At which biaxial strain in the (001) plane does the density of Si6Ge3Sn2C (Cm) come to 4.32 g/cm³, within a tolerance of 0.01 g/cm³? This is established through calculations with r2SCAN using VASP. The set of permitted settings comprises -2.25, -1.5, -0.75 and 0 % and nothing beyond these.

An initial calculation at -1.5 % yields 4.27 g/cm³.
It is known that stretching a crystal usually lowers its density. As the value at this stage is too low, the search proceeds to -2.25 %, which gives 4.31 g/cm³.
The target is thereby reached within the tolerance, and the search closes after two runs.